### Finding the share of S replaced by Se that gives AgGaS2 (I-42d) the wanted mean nearest-neighbour distance

To find the share of S replaced by Se that gives AgGaS2 (I-42d) a mean nearest-neighbour distance of 2.36 Å (within 0.01 Å), I ran VASP 6.6.1 with PBEsol at several settings. We can only run it at 0, 25, 50, 75 and 100 %.

At 75 %, the result was 2.39 Å. That was above the target, and one run can't show the direction. A second run at 50 % gave 2.38 Å. A linear estimate from the last two runs puts the target near 0 %. I used 0 %, the closest setting available. The result was 2.34 Å. Drawing a straight line through the last two points gives about 25 %. The closest I could run was 25 %, which gave 2.36 Å. This lies within the tolerance of the target. The search took four runs.